# Solving for the biaxial strain in the (0001) plane at which LiRhO2 (R-3m) reaches a target volume per atom

At which biaxial strain in the (0001) plane does the volume per atom of LiRhO2 (R-3m) come to 9.05 Å³, within 0.02 Å³? We answer this with PBEsol calculations in ABINIT. We can run the calculation at -3, -2, -1 and 0 %, and at no other setting.

The first run is at 0 %. It gives 9.34 Å³. The value so far is too high. We know that stretching a crystal usually gives it more volume. The next setting is therefore -1 %. It gives 9.24 Å³.

A straight line through the last two runs reaches the target at about -2.9 %. The nearest available setting is -3 %. It gives 9.04 Å³. That lies within the tolerance. The search took three runs.